**Selecting among films that contain indium by their ionisation energies**

Using SIESTA at the vdW-DF-cx level, I search 8 films that contain indium for an ionisation energy of 5.008 eV, with a tolerance of 0.020 eV, calculating one candidate at a time. All structures were relaxed with PBEsol prior to the calculations reported here.

Earlier calculations give the band gap for each candidate, as summarised below.

```
candidate,crystal structure,film,band gap (eV)
GaIn3As4(010),Cm,10.6 Å,0.8
GaInSbAs(11-20),P3m1,4.3 Å,1.6
AlIn4As3P2(100),I-4m2,6.3 Å,0.4
In2Ag3BiO6(010),C2/m,5.1 Å,1.2
GaInS3(10-10),R32,5.5 Å,2.0
InN(11-20),wurtzite,3.5 Å,1.3
InAgO2(11-20),R-3m,8.2 Å,0.5
Al2GaInP4(010),Cm,9.8 Å,1.0
```

Earlier results for films that contain indium show that those with a larger band gap mostly have a higher ionisation energy. I use this trend to guide the choice of the next candidate.

I start with GaInS3(10-10), whose ionisation energy comes out as 6.270 eV. The result exceeds the target. I therefore choose InAgO2(11-20), whose band gap is smaller at 0.5 eV, and obtain 5.081 eV. Following a straight line through the last two results, the target should lie near a band gap of 0.4 eV. The closest remaining candidate, AlIn4As3P2(100) at 0.4 eV, gives 5.021 eV. This crystal is the one sought, as its value is close enough to 5.008 eV to meet the tolerance.